At which share of As replaced by P does the volume per atom of AlAs (rock salt) reach 18.114 Å³, within 0.100 Å³? We answer this with calculations using rSCAN in VASP 6.6.1. Runs are available at 0, 25, 50, 75 and 100 % and at no other settings.

We start at 100 % and get 15.957 Å³. The value from the first run, made at the end of the range, is too low. The remaining settings all lie on one side, so 50 % comes next. It yields 17.028 Å³. That was a step the right way but too small. Going on to 0 % gives 18.121 Å³. This is within the tolerance of the target, so the search ends here after three runs. Interpolated between the runs, the setting for exactly 18.114 Å³ is about 0.3 %.